Which of 13 crystals of three elements has a minimum direct gap of 2.182 eV, within 0.100 eV? Each candidate is calculated in turn. The calculations use LDA in CP2K 2026.2.

The table below shows the volume per atom for each candidate. These values come from earlier calculations.

```
candidate         structure  volume per atom (Å³)
ScGaN2                 R-3m                 10.07
Si7SnC8                  Pm                 10.67
LaAlO3     cubic perovskite                 10.50
In2CdO4              spinel                 13.69
GeSiC2                P-4m2                 10.74
AlGa3Sb4              P-43m                 27.92
GeSnC14               P-4m2                  7.29
LaVO4              I4_1/amd                 14.65
Al2SeS               P2_1/m                 22.45
YTlS2                  R-3m                 24.23
GaInS3                  R32                 19.55
Ga3AlAs4               P3m1                 22.23
Al3NO3                 R-3m                  8.87
```

The candidates are crystals of three elements. For such crystals of three elements, earlier results link a larger volume per atom with a smaller minimum direct gap in most cases. The choice relies on this link. First candidate: Ga3AlAs4. The calculation gives 0.608 eV. Too low. The next pick is In2CdO4, whose volume per atom is smaller, at 13.69 Å³. The result is 0.985 eV. The value falls short. A smaller volume per atom should help. GeSnC14 has 7.29 Å³ and gives 2.119 eV. This crystal is the one sought. The search ends.